Goal: find the biaxial strain in the (0001) plane at which the mean nearest-neighbour distance of TaNbAg2O6 (R3) reaches 2.039 Å, within 0.002 Å. Calculated with PET-MAD-S 1.6 in UPET 0.3.1. Settings are limited to -3, -1.5, 0, +1.5 and +3 %. Other values cannot be run.

At 0 % the value is 2.019 Å.

The result is too low. From physics, stretching a crystal usually moves its atoms apart. So the search goes to +1.5 %. It gives 2.027 Å.

By a straight line through the last two points, the target lies at about +3.8 %. The run at +3 %, the closest setting available, gives 2.038 Å.

This is within the tolerance of the target. The search ends.